We want to find, among 15 crystals of four elements, one with a volume per atom of 11.07 Å³, give or take 0.50 Å³. I calculate the volume per atom with PBEsol in Quantum ESPRESSO 7.5 for one candidate after the other. For every candidate the mean atomic mass is already available, as shown in the following table.

<table>
<tr><th>candidate</th><th>structure</th><th>mean atomic mass (u)</th></tr>
<tr><td>Hf2VCN2</td><td>P3m1</td><td>74.66</td></tr>
<tr><td>GaPN2O</td><td>Cm</td><td>28.94</td></tr>
<tr><td>ZnAlAsSe</td><td>R3m</td><td>61.56</td></tr>
<tr><td>Ga3In2As2N3</td><td>C2</td><td>63.07</td></tr>
<tr><td>ScAlGeO</td><td>R-3m</td><td>40.14</td></tr>
<tr><td>AlGaInAs3</td><td>Imm2</td><td>72.72</td></tr>
<tr><td>LiZn3SbO6</td><td>R-3c</td><td>38.26</td></tr>
<tr><td>Li6NbAsO8</td><td>P2</td><td>21.09</td></tr>
<tr><td>LiAuSi2B2</td><td>P-3m1</td><td>46.95</td></tr>
<tr><td>BaSrRh2O6</td><td>P4/mmm</td><td>52.68</td></tr>
<tr><td>NbWSi3Ge</td><td>Cm</td><td>72.27</td></tr>
<tr><td>HfTaAlC</td><td>P-3m1</td><td>99.61</td></tr>
<tr><td>Mg4SiSnO8</td><td>P3m1</td><td>26.57</td></tr>
<tr><td>Li2CrCoO4</td><td>C2/m</td><td>23.60</td></tr>
<tr><td>V3Au2TeS6</td><td>P-62m</td><td>72.23</td></tr>
</table>

For crystals of four elements, earlier results suggest that the mean atomic mass and the volume per atom mostly rise together: a higher mean atomic mass tends to mean a larger volume per atom. I chose the candidates with this in mind.

Starting with ScAlGeO, the result was 15.96 Å³. That is too high, so the next candidate has a lower mean atomic mass: Li6NbAsO8, with 21.09 u. It gave 8.91 Å³. From the two latest results, a straight line suggests a mean atomic mass of roughly 26.93 u. Among the remaining candidates, Mg4SiSnO8 is closest with 26.57 u. Its result was 11.31 Å³. Since that is close enough to 11.07 Å³, this crystal is the one the search was meant to find, and the search ends after three runs.